This section seeks, among 14 crystals that contain scandium, a crystal whose mean nearest-neighbour distance equals 2.596 Å to within 0.030 Å, with each candidate calculated in turn using LDA as implemented in CP2K.

For all candidates the mean atomic mass is known in advance, as the following table shows.

```
candidate  structure  mean atomic mass (u)
ScSe           P-3m1                  62.0
Sc3AlN4         Imm2                  27.2
Y2ScGaN4        C2/m                  43.6
Sc5InN6         C2/m                  35.3
Sc2AlInN4       R-3m                  36.0
ScBi2SbS6        R3m                  77.7
Sc2Ti2O7        C2/m                  27.1
YScIn2N4        C2/m                  52.4
ScAlN2          P3m1                  25.0
Y2Sc5InN8       C222                  39.3
Y2Sc2InN5       C2/m                  45.3
Sc2AlP3        P-6m2                  35.0
Sc2GaInO6      P-6m2                  37.0
ScSbTe3          R3m                 109.9
```

The choice of candidates is guided by earlier results for crystals that contain scandium, in which the mean nearest-neighbour distance is mostly larger where the mean atomic mass is higher. For the first candidate, Sc3AlN4, the result is 2.028 Å. With the value too low, the next choice is ScBi2SbS6, which has a higher mean atomic mass of 77.7 u and gives 2.663 Å. The result is too high, so a candidate with a lower mean atomic mass is needed, and ScSe, at 62.0 u, gives 2.621 Å. With this result, the crystal in question is identified as the one that was sought, after three runs in total.